The aim is to find the biaxial strain in the (0001) plane at which the minimum direct gap of Si3Ge3N8 (R3) equals 4.742 eV, within a tolerance of 0.020 eV. The calculations use HSE06@PBE in GPAW 26.7.0. Relaxation of the crystal structures was carried out in advance with PBE. The set of settings at which calculations were possible is limited to -3.6, -2.4, -1.2 and 0 %.

The search begins at 0 %, where the value obtained is 4.430 eV. A value that is too low at an extreme setting leaves only one direction open. Accordingly, -1.2 % was examined next, and it gave 4.629 eV. The last two results, joined by a straight line, indicate a setting of about -1.9 %. The next run uses the closest available value, -2.4 %, and gives 4.744 eV. This value meets the target of 4.742 eV within the tolerance, so no further runs are required.

For reference, the table below lists every run discussed so far, arranged in the order of execution.

| strain (%) | minimum direct gap (eV) |
|---|---|
| 0 | 4.430 |
| -1.2 | 4.629 |
| -2.4 | 4.744 |